### Tuning the minimum direct gap of V2ZnO6 (C2/m) by strain along [001] under uniaxial stress

To pin down the strain along [001] under uniaxial stress at which V2ZnO6 (C2/m) had a minimum direct gap of 2.487 eV, within 0.008 eV, a series of r2SCAN runs was made in VASP. Only a fixed set of settings was available for the simulations: -2, -1, 0, +1 and +2 %.

Starting at -2 %, the calculation returned 2.434 eV.

An extreme setting opened the search and produced a value below the target. The next step therefore went the only way left, to -1 %, where the result was 2.470 eV.

The change was in the right direction but too small, so 0 % was tried next and gave 2.508 eV.

No setting hit the mark. The neighbours -1 % and 0 % bracketed 2.487 eV, yet both missed by more than the tolerance allowed. Of the two, -1 % came closest, with 2.470 eV, and a straight line through both results crossed the target near -0.6 %.

For reference, the runs appear below in the sequence in which they were performed.

| strain (%) | minimum direct gap (eV) |
|---|---|
| -2 | 2.434 |
| -1 | 2.470 |
| 0 | 2.508 |